The question is which biaxial strain in the (001) plane brings the minimum direct gap of WMo2S6 (Cm) to 2.526 eV, within 0.050 eV. Runs with PBE0@PBE in GPAW are used to find it. The geometries used here come from an earlier relaxation with PBE+D3(BJ). Runs could be carried out at -1.5, 0, +1.5 and +3 % and at no other setting.

Starting at +1.5 %, the calculation returns 1.804 eV. Since the value is too low and one run gives no direction, the next run is at −1.5 %. It yields 2.532 eV. This value is within the tolerance. The search ends after two runs.